Crystals of three elements: crystal with a given density

We seek, among 11 crystals of three elements, one whose density is 4.2 g/cm³ within 0.1 g/cm³, calculating the density of one candidate at a time with rigid-ion Morse in LAMMPS 22 Jul 2025. Each candidate, with its mean atomic mass, which is already known:

```json
[
  {"candidate": "Sc2Ge2O7 (C2/m)", "mean atomic mass (u)": 32},
  {"candidate": "Sr4Al6O13 (I-43m)", "mean atomic mass (u)": 31},
  {"candidate": "Zr3GeO8 (P2/m)", "mean atomic mass (u)": 40},
  {"candidate": "CaTiO3 (Imma)", "mean atomic mass (u)": 27},
  {"candidate": "TiSn3O8 (R-3)", "mean atomic mass (u)": 44},
  {"candidate": "Zn2SnO4 (Pbam)", "mean atomic mass (u)": 45},
  {"candidate": "ZnSnO3 (Cm)", "mean atomic mass (u)": 46},
  {"candidate": "BaSr5O6 (P-62m)", "mean atomic mass (u)": 56},
  {"candidate": "MgZrO3 (Imma)", "mean atomic mass (u)": 33},
  {"candidate": "CaZn2O3 (P3m1)", "mean atomic mass (u)": 36},
  {"candidate": "TiZnO3 (R3c)", "mean atomic mass (u)": 32}
]
```

Among crystals of three elements, a higher mean atomic mass has mostly gone with a higher density in earlier results. The choice of candidate follows this trend.

Starting with Zr3GeO8, the density comes out as 5.5 g/cm³. Too high. Next candidate, lower in mean atomic mass: Sr4Al6O13 (31 u), with 3.2 g/cm³. The linear estimate for the mean atomic mass is about 35 u, and of the remaining candidates CaZn2O3 comes nearest, with 36 u. It gives 4.4 g/cm³. Linear estimate from the last two results: mean atomic mass about 35 u. Closest remaining candidate: MgZrO3, at 33 u. Result: 4.5 g/cm³. Result for MgZrO3: further from the target, against expectation from mean atomic mass. The search continues nonetheless. Since the last result is too high, the next candidate has a lower mean atomic mass: Sc2Ge2O7, at 32 u, giving 4.2 g/cm³. This crystal is the one sought, and the search ends.